The aim was to find the pressure at which the mean nearest-neighbour distance of B6AsN5 (Cm) came to 1.592 Å, within 0.001 Å. The runs used PET-MAD-S 1.6 in UPET. Only a fixed set of settings was available for the simulations: 0, 4, 8 and 12 GPa.

Starting at 0 GPa, the calculation returned 1.603 Å.

The value so far was too high. Since pressure usually brings the atoms closer together, the next run used 4 GPa, which gave 1.597 Å.

Fitting a straight line to the last two runs gave an estimate of about 7.3 GPa. The closest available setting was 8 GPa, and it yielded 1.592 Å.

That was close enough to 1.592 Å, and the search ended after three runs.